Which of 14 crystals that contain boron has a band gap of 1.481 eV, within 0.200 eV? The band gap is calculated for one candidate at a time. The calculations use mBJ in VASP. These calculations used fixed structures. They had been relaxed earlier with PBEsol. For each candidate, the mean atomic mass is known in advance. It is shown below.

```
candidate     structure  mean atomic mass (u)
AlBP2              P3m1                  24.9
B2PN             Pmc2_1                  16.7
BNO4                I-4                  14.8
InBN2              P3m1                  38.4
BP          zinc blende                  20.9
In2BAsP2           Imm2                  62.9
AlBAs2             P3m1                  46.9
GaIn2BAs4           I-4                  76.2
BN             wurtzite                  12.4
GaBAs2             P3m1                  57.6
CrAl2B2            Imm2                  25.5
AlGa2BN4             Pm                  29.2
AlBN2              P3m1                  16.5
Ga3B3As2N4           Cm                  37.3
```

Earlier results for crystals that contain boron show a trend. Those with a higher mean atomic mass mostly have a smaller band gap. This guides the choice.

GaBAs2 is calculated first. The result is 0.656 eV.

The value falls short. So the search moves to a lower mean atomic mass. Next is AlBAs2, with 46.9 u. It yields 0.800 eV.

This lies below the target. A lower mean atomic mass should help. InBN2 is taken next, with a mean atomic mass of 38.4 u. The result is 1.527 eV.

The search ends here. This crystal is the one sought.